MoP2 (Cmc2_1): distance to the site's neighbours controlled by share of Mo replaced by Ag

For MoP2 (Cmc2_1), the share of Mo replaced by Ag is sought at which the distance to the site's neighbours comes to 2.7151 Å (within 0.0100 Å). The runs use HISS in the unnamed plane-wave code. Only the settings 0, 8.33, 12.5 and 25 % are available for runs.

The first run, at 8.33 %, gives 2.5821 Å. Since the value is too low and the direction is not yet known, the next run is at 0 %. It gives 2.4645 Å.

By a straight line through the last two points, the target lies at about 17.8 %. 12.5 % is nearest and gives 2.5971 Å. The last two runs give a linear estimate of about 23.6 %. At 25 %, the nearest available setting, the result is 2.7192 Å. This lies within the tolerance of the target, so no further run is needed. Total: four runs.